Finding the pressure that gives BaF2 (fluorite) a chosen density

This search asks which pressure gives BaF2 (fluorite) a density of 5.474 g/cm³, with a tolerance of 0.030 g/cm³. The answer comes from a series of calculations with PBEsol in GPAW. Only 0, 2.5, 5, 7.5 and 10 GPa are available as settings for the runs, and any answer must be chosen from among them.

At 0 GPa, the starting point of the search, the result is 4.973 g/cm³.

Since the result so far is too low and since pressure raises the density, the sensible next step is 5 GPa. Running it gives 5.329 g/cm³.

A linear estimate from the last two runs points to roughly 7.0 GPa. The nearest setting we can use is 7.5 GPa, which gives 5.479 g/cm³.

The result lies within the tolerance, which means the search is finished. Reaching 5.474 g/cm³ took three runs.